### Searching among crystals that contain thallium for a given minimum direct gap

One of 12 crystals that contain thallium is wanted whose minimum direct gap is 3.352 eV within 0.080 eV. The minimum direct gap comes from PBEsol runs in VASP, one crystal per run.

The mean atomic mass of each candidate, known beforehand, is listed below.

```
candidate          mean atomic mass (u)
Ba2TlPCl2 (P-6m2)                 96.82
Tl2PtCl6 (Fm-3m)                  90.73
Na2LiTlF6 (Fm-3m)                 37.13
LiTlO2 (I4_1/amd)                 60.83
GaTlTeSe (Fmmm)                  120.17
Tl2MoO6 (P-31m)                   66.74
NbTlO4 (P2/c)                     60.21
TlAgSe (Pnma)                    130.41
CsTlP2S6 (Imm2)                   59.16
TlCuO (Cmcm)                      94.64
YTlO3 (R32)                       68.26
InTlS2 (R-3m)                     95.83
```

Earlier results for crystals that contain thallium show that those with a higher mean atomic mass mostly have a smaller minimum direct gap. This guides the choice of candidates.

1. First run: NbTlO4, giving 2.346 eV.
2. The value falls short of the target, so the next candidate has a lower mean atomic mass. Na2LiTlF6, at 37.13 u, gives 3.384 eV.

This is the crystal that was looked for. Total: two runs.